# The maximum zone-centre phonon frequency without LO shift across crystals of space group C222 and the search for a target value

We search 10 crystals of space group C222 for one with a maximum zone-centre phonon frequency without LO shift of 304.0 cm⁻¹ to within 30.0 cm⁻¹. Candidates are calculated one after another using SevenNet-0 in SevenNet.

The table below lists the bulk modulus of the candidates, as obtained in earlier calculations.

```
candidate,bulk modulus (GPa)
Ga6P5N,71.6
CuAuSn8,48.0
Ti3WO8,162.3
Zr2HfSiO8,185.3
Zr2HfNbO8,154.5
ZrTi2MoSi8,148.2
ZrHfGe2O8,166.3
Ti3TaO8,157.0
Al4Ga2As4PN,74.5
NiAuSn8,52.3
```

For crystals of space group C222, earlier results indicate that the maximum zone-centre phonon frequency without LO shift is mostly higher when the bulk modulus is higher. The search makes use of this. For Ti3WO8, the first candidate, the maximum zone-centre phonon frequency without LO shift comes out as 672.1 cm⁻¹. This is too high, so a crystal with a lower bulk modulus comes next: Al4Ga2As4PN, whose bulk modulus is 74.5 GPa. It gives 399.9 cm⁻¹. Because this is too high, the search moves to NiAuSn8, a crystal with a lower bulk modulus of 52.3 GPa. Its result is 148.8 cm⁻¹. A straight line through the last two results puts the target at a bulk modulus of about 66.0 GPa. Of the crystals left, Ga6P5N comes nearest, with 71.6 GPa, and gives 341.0 cm⁻¹. For the wanted crystal, the guiding rule and the computed results point to a bulk modulus in the range from 52.3 GPa to 71.6 GPa. None of the candidates not yet tried lies within that range, and so the search stops after the four runs. The nearest value we obtained was 341.0 cm⁻¹, for Ga6P5N.